The question here is which of 16 crystals of space group Cm reaches a minimum direct gap of 4.3 eV, give or take 0.2 eV. We calculated the minimum direct gap one candidate at a time, using HSE06@PBE in GPAW. The geometries were relaxed first, using PBEsol, and then kept fixed for these calculations.

To guide the search, the table shows the known mean atomic mass of each candidate.

\begin{tabular}{lr}
\hline
candidate & mean atomic mass (u) \\
\hline
Ga4SbAsP2 & 67.19 \\
Bi2Sb2Te5Se & 137.85 \\
Ga5BP6 & 45.44 \\
YAl2GaN4 & 33.58 \\
Ge3PbSe4 & 92.62 \\
Al3Ga3InN7 & 35.93 \\
Al2Ga3BN6 & 29.83 \\
Ga3AlN4 & 36.52 \\
Ga6SbAsP4 & 61.58 \\
Mg2Be4P3N & 19.16 \\
LuAlGa2O6 & 43.74 \\
Ga4Sb2AsP & 78.54 \\
Ge4Te2SeS & 82.09 \\
Ge3Sn2Te4Se & 104.47 \\
AlIn2Sb3 & 103.65 \\
GaAl3As4 & 56.29 \\
\hline
\end{tabular}

To pick candidates, we used a trend from earlier results for crystals of space group Cm. There, a higher mean atomic mass mostly comes with a smaller minimum direct gap.

1. First we calculated Ga3AlN4: 3.7 eV.
2. This is too low, so next we tried a crystal with a lower mean atomic mass: Al2Ga3BN6, whose mean atomic mass is 29.83 u. It gives 4.4 eV.

So this is the crystal we were looking for.